**Finding the pressure that gives HfSnSe4 (P-3m1) a chosen lattice parameter a**

At what pressure does the lattice parameter a of HfSnSe4 (P-3m1) reach 3.729 Å, within 0.005 Å? We answer this with calculations using rev-vdW-DF2 in CP2K 2026.2. Only the following settings are available for runs: 0, 1.5, 3 and 6 GPa.

A first calculation at 0 GPa yields 3.828 Å. Here pressure usually shortens the lattice parameters. With the value so far too high, that places the next run at 1.5 GPa, and the result there is 3.800 Å. The linear estimate from the last two runs is about 5.3 GPa. The nearest setting we can use is 6 GPa, and it yields 3.730 Å. Since this is within the tolerance, the search is finished after three runs.